# Determination of the biaxial strain in the (0001) plane at which MgCl2 (R-3m) attains a prescribed volume per atom

At which biaxial strain in the (0001) plane does the volume per atom of MgCl2 (R-3m) come to 22.3 Å³, within 0.1 Å³? Calculations with PBE+D3(BJ), carried out in Quantum ESPRESSO 7.5, are used to answer this. The settings for which runs can be made are limited to 0, +1, +2 and +3 %. Values between or beyond these cannot be calculated.

The first run, at +2 %, gives 22.8 Å³. With the value too high, the choice of the next setting follows from physics: stretching a crystal usually gives it more volume. The run at +1 % gives 22.5 Å³. Drawing a straight line through the last two points puts the target near +0.3 %. The next run is therefore made at 0 %, the nearest available setting, and gives 22.2 Å³. This result is acceptable within the tolerance, which ends the search.